**Setting the mean nearest-neighbour distance of AlIn4Sb3P2 (R3m): a search over biaxial strain in the (0001) plane**

AlIn4Sb3P2 (R3m): the biaxial strain in the (0001) plane is sought at which the mean nearest-neighbour distance equals 2.645 Å within 0.001 Å. Runs use LDA in CP2K. Runs are available only at 0, +0.75, +1.5 and +2.25 %.

Run 1 at 0 % yields 2.628 Å. Stretching a crystal usually moves its atoms apart. With the value too low, the next run uses +1.5 % and gives 2.639 Å. By a linear estimate the target lies at about +2.32 %. The next run is at the nearest available setting, +2.25 %: 2.645 Å. The target was 2.645 Å. This result is within tolerance, and the search stops here.